The task is to find the strain along a shortest lattice vector under uniaxial stress at which InAgI2 (single layer) has a film height of 5.875 Å, within 0.004 Å. I use MACE-MPA-0 calculations in MACE 0.3.16 for it. I can run the calculations at -1.6, -0.8, 0, +0.8 and +1.6 % and at no other settings.

I start at -1.6 % and get 5.900 Å. The first run was made at an extreme of the available settings, and the value obtained was too high. Only the settings on one side therefore remain, and 0 % is taken next. It gives 5.854 Å.

A straight line through the last two runs reaches the target at about -0.73 %. The nearest setting available is -0.8 %, and it gives 5.875 Å. This meets the target 5.875 Å within the tolerance, so no further runs are needed.